## Which of the crystals of space group P-3m1 has the wanted transverse speed of sound

Among 13 crystals of space group P-3m1, I looked for one with a transverse speed of sound of 2.19 km/s, within 0.09 km/s. I calculated the transverse speed of sound with r2SCAN in VASP, one candidate at a time. The table below lists the mean nearest-neighbour distance of each candidate, taken from earlier calculations.

| candidate | mean nearest-neighbour distance (Å) |
|---|---|
| Pb6SeS5 | 2.998 |
| SrCd2As2 | 2.824 |
| GeSn | 2.626 |
| Sn3SeS2 | 2.927 |
| Al2SbAs | 2.709 |
| Hf2SN2 | 2.246 |
| Mg3Bi2 | 2.952 |
| SrCd2P2 | 2.740 |
| KTlI2 | 3.544 |
| CaMg2Bi2 | 2.996 |
| CaCd2P2 | 2.696 |
| AlIn2N3 | 2.204 |
| Sc2InN3 | 2.266 |

Earlier results show that, among crystals of space group P-3m1, a larger mean nearest-neighbour distance mostly goes with a lower transverse speed of sound. This guided which candidate I tried next.

1. I calculated Al2SbAs first. The result was 2.38 km/s.
2. To bring the value down, I turned to a crystal with a larger mean nearest-neighbour distance. That was SrCd2As2, at 2.824 Å, which gave 2.32 km/s.
3. From a linear estimate through the last two results, the target lies near a mean nearest-neighbour distance of 3.073 Å. The closest remaining candidate is Pb6SeS5, at 2.998 Å. It gave 2.05 km/s.
4. The last two results place the target at a mean nearest-neighbour distance of about 2.908 Å on a straight line. Nearest among the remaining crystals is Sn3SeS2 (2.927 Å), which gave 2.42 km/s.
5. Too high. I picked CaMg2Bi2 next, with a larger mean nearest-neighbour distance of 2.996 Å, and obtained 2.15 km/s.

That matches the target of 2.19 km/s within the tolerance, which makes this crystal the one sought. The search took five runs.